At which pressure does the lattice parameter a of HgO2 (Pa-3) reach 5.2970 Å, within 0.0100 Å? Calculations with r2SCAN in the unnamed code answer this. The choice is limited to 0, 5, 10 and 15 GPa, since runs are possible only there.

Starting at 0 GPa, the value is 5.4880 Å. 5 GPa comes next and gives 5.4081 Å. It was chosen because the value so far is too high and pressure usually shortens the lattice parameters. Through the last two results, a straight line meets the target at about 12.0 GPa, so the next run is at 10 GPa. It gives 5.3449 Å. A linear estimate from the last two runs puts the target near 13.8 GPa. The closest available setting is 15 GPa, which gives 5.2920 Å. The search therefore ends, since the result is within the tolerance.